The question is at what biaxial strain in the (001) plane the in-plane stress of YSc3Al2N6 (C2) equals 4.64 GPa, give or take 0.90 GPa. Each run is a PBE calculation in VASP 6.6.1. The available settings are -2, -1, +1 and +2 %, and no others.

We start at -1 % and get -4.82 GPa. So far the result is too low. We know that more stretching needs more tensile stress. That points to +2 %, which gives 8.55 GPa. A straight line through the last two runs reaches the target at about +1.1 %. The nearest available setting is +1 %, which gives 4.46 GPa. This meets the target, and we stop.